Calculations with HSE06@PBE in GPAW 26.7.0 were used to find the strain along [001] under uniaxial stress giving RbCaIBr2 (Pmma) a minimum direct gap of 4.514 eV, within 0.010 eV. These calculations used structures relaxed previously with PBE. The set of settings was fixed in advance at -2.4, -1.2, 0, +1.2 and +2.4 %, so runs could be made at these values only.

The search began at +2.4 %, which gave 4.291 eV. After the first run at an extreme setting gave a value that was too low, the search was limited to settings on one side. The result for +1.2 % was 4.359 eV. A linear estimate from the last two runs put the target at about −1.5 %. The run was made at −1.2 %, the nearest available, and gave 4.469 eV. A straight line through the last two runs reached the target at about −2.2 %. The nearest setting available, −2.4 %, gave 4.510 eV. This met the target of 4.514 eV: at −2.4 %, the value was 4.510 eV, after four runs.